### Finding the biaxial strain in the (001) plane that gives AlGa2As2P (Pm) a chosen in-plane stress

Using PBEsol in VASP, we determine the biaxial strain in the (001) plane at which AlGa2As2P (Pm) attains an in-plane stress of -1.60 GPa, to within 0.30 GPa. We compute this quantity only at -2, -1, +1 and +2 %.

The first run, at +1 %, gives 1.70 GPa. Because more stretching needs more tensile stress and the present value is too high, we choose -2 % as the next setting. It gives -3.58 GPa. From a linear estimate, the target lies at about -0.9 %. The nearest setting we can use is -1 %, and it yields -1.69 GPa. The result meets the tolerance, and no further runs are needed.